We search 12 crystals that contain indium for a volume per atom of 21.72 Å³, with a tolerance of 0.60 Å³, calculating one candidate at a time with r2SCAN in the unnamed plane-wave code.

For every candidate, the mean atomic mass is already known and is given in the following table.

| candidate | mean atomic mass (u) |
|---|---|
| AlGa6InN8 (Pm) | 42.01 |
| Y2ScInN4 (Cm) | 49.20 |
| InP (I-4m2) | 72.90 |
| Sc6In2O (Fm-3m) | 57.26 |
| ScInGe2O7 (C2) | 37.91 |
| AlIn (Fd-3m) | 70.90 |
| Y2ScInN4 (I-4m2) | 49.20 |
| ZrInNi4 (F-43m) | 73.47 |
| Al2In2BiAs3 (Pm) | 89.67 |
| GaInAg2TeSe3 (P1) | 95.60 |
| AlGa3InAs5 (R3m) | 72.56 |
| Ga2InBP4 (P3m1) | 48.62 |

For crystals that contain indium, previous calculations suggest that the mean atomic mass and the volume per atom tend to rise together. We choose the next candidate on that basis.

We start with ScInGe2O7. Its volume per atom is calculated to be 12.72 Å³. This is too low, so the next candidate should have a higher mean atomic mass: AlIn, with 70.90 u. It gives 21.73 Å³. As this falls within the tolerance, the search ends with this crystal, after two runs in total.